### Screening crystals that contain aluminium for a target minimum direct gap

The task is to find, among 13 crystals that contain aluminium, one whose minimum direct gap is 2.734 eV, within 0.100 eV. I calculate candidates one by one with LDA in GPAW 26.7.0. The geometries are those relaxed with r2SCAN, a separate step with another method. The mean atomic mass is known for all candidates, as listed below.

| candidate | structure | mean atomic mass (u) |
|---|---|---|
| Al5InN6 | Cm | 27.81 |
| La2YAlO6 | P-6m2 | 48.97 |
| Al2InAsP2 | Cm | 50.94 |
| AlSb | wurtzite | 74.37 |
| Y3Ta2Al3O14 | C2 | 42.43 |
| InAlSb2 | P3m1 | 96.33 |
| AlInS3 | R-3 | 47.60 |
| SrZrAl2O6 | I-42m | 32.88 |
| Al2InSbAs2 | Imm2 | 73.40 |
| Al3InAs4 | Pm | 61.93 |
| Al3Sb2As | I-4m2 | 66.56 |
| AlGa2PN2 | I-4m2 | 37.57 |
| Al3AuAs2Se2 | P-4m2 | 73.21 |

The choice follows a trend from earlier results for crystals that contain aluminium: a higher mean atomic mass mostly comes with a smaller minimum direct gap.

1. For Al3AuAs2Se2, the first candidate, the minimum direct gap comes out at 0.351 eV.
2. The value is too low. Next is SrZrAl2O6, with a lower mean atomic mass of 32.88 u, and it gives 2.775 eV.

SrZrAl2O6 meets the target with 2.775 eV, after two runs.